This search goes through 13 films that contain oxygen to find an electron affinity of 1.8 eV, within 0.1 eV. One candidate is calculated at a time, using WC in SIESTA. Before these calculations, the structures had been relaxed with PBEsol. Previous calculations provide the band gap for all candidates:

| candidate | crystal structure | film | band gap (eV) |
|---|---|---|---|
| Ba2LaNbO6(010) | C2/m | 12.1 Å | 3.006 |
| MgSiO3(100) | C2/m | 10.3 Å | 3.091 |
| Na2SO4(001) | Fddd | 12.3 Å | 5.050 |
| La2O3(0001) | P-3m1 | 6.0 Å | 4.136 |
| Y10Se2O13(100) | – | 11 Å, Se at the surface | 1.221 |
| MgTaNbO6(100) | P-42_1m | 9.5 Å | 2.749 |
| Ag2O(111) | Pn-3m | 5.4 Å | 0.765 |
| LiIO3(10-10) | P6_3 | 4.7 Å | 4.152 |
| TiO2(001) | Pnma | 9.0 Å | 2.619 |
| MgZn2O3(100) | Cmc2_1 | 14.6 Å | 1.853 |
| SiGeN2O(001) | P2_1 | 4.8 Å | 2.567 |
| LaYO3(010) | P2_1/m | 3.8 Å | 3.725 |
| ZrHfO4(110) | I4_1/a | 7.1 Å | 3.497 |

For films that contain oxygen, earlier results show that the electron affinity is mostly smaller where the band gap is larger. This helps in choosing which candidate to try.

The search starts with LiIO3(10-10), which gives 2.2 eV.

Too high. The search moves to a larger band gap and takes Na2SO4(001) (5.050 eV). Its result is 1.8 eV.

The result meets the target value 1.8 eV. This crystal is the one sought, found after two runs.